## Screening crystals that contain oxygen for a target volume per atom

We search 9 crystals that contain oxygen for one with a volume per atom of 13.69 Å³ (to within 0.10 Å³), calculating candidates one by one with PBEsol in GPAW. For all candidates, the mean atomic mass is known in advance:

| candidate | structure | mean atomic mass (u) |
|---|---|---|
| Sr2VFeO6 | P4/mmm | 38 |
| MgTi2GeO6 | R3 | 29 |
| InCuO2 | I-42d | 53 |
| Sr2SnPbO6 | I4/m | 60 |
| Rh2Pb2O5 | P4/mmm | 78 |
| MgZnO2 | P-6m2 | 30 |
| ScSbO3 | R3m | 43 |
| Y2SiGeO7 | Cm | 36 |
| Ba2MnTeO6 | Fm-3m | 55 |

Since earlier results for crystals that contain oxygen mostly pair a higher mean atomic mass with a larger volume per atom, we choose candidates accordingly.

The first candidate is MgTi2GeO6, with a volume per atom of 10.88 Å³.

The value is too low, and Sr2SnPbO6, having a higher mean atomic mass of 60 u, is therefore examined. It gives 13.91 Å³.

A straight line through the last two results puts the target at a mean atomic mass of about 58 u. The closest remaining candidate is Ba2MnTeO6 (55 u), which gives 13.69 Å³.

This crystal is the one we were looking for, and the search ends here after three runs.